The question is which biaxial strain in the (001) plane gives InN (zinc blende) a mean nearest-neighbour distance of 2.185 Å, within 0.001 Å. It was answered by calculations with PBE in CP2K. Calculations are available only at the following settings: -2.4, -1.6, -0.8 and 0 %.

A first calculation at 0 % yields 2.198 Å. The value so far is too high. Since stretching a crystal usually moves its atoms apart, the next setting to try is −1.6 %, which gives 2.189 Å. A straight-line estimate through the last two runs lands at about −2.31 %. Since −2.4 % is the nearest available setting, that was run next, giving 2.185 Å. This is within the tolerance of the target, so the search stops here after three runs.